Our target is a band gap of 1.52 eV, with a tolerance of 0.05 eV. The candidates are 9 crystals of space group I-42d. We compute their band gaps one by one with LDA in SIESTA. Earlier calculations provide one number per candidate, the volume per atom. The table shows them.

\begin{tabular}{lr}
\hline
candidate & volume per atom (Å³) \\
\hline
CdSiAs2 & 23.4 \\
ZnSiP2 & 18.5 \\
InAgS2 & 23.4 \\
Al2CS & 15.0 \\
ZnGeP2 & 19.6 \\
SiPbAs2 & 24.1 \\
ZnSnP2 & 22.0 \\
HgCdTe2 & 33.5 \\
CdSnP2 & 24.7 \\
\hline
\end{tabular}

Earlier results give us a guide for crystals of space group I-42d. In them, the volume per atom and the band gap mostly move in opposite directions. So a larger volume per atom points to a smaller band gap. The first candidate is ZnSnP2. Its band gap comes out as 0.92 eV. We are below the target. We therefore move to a smaller volume per atom. The candidate ZnSiP2 has 18.5 Å³ and gives 1.15 eV. Too low. Next comes Al2CS, with a smaller volume per atom of 15.0 Å³. It yields 1.53 eV. That completes the search. The answer is Al2CS, at 1.53 eV, after three runs.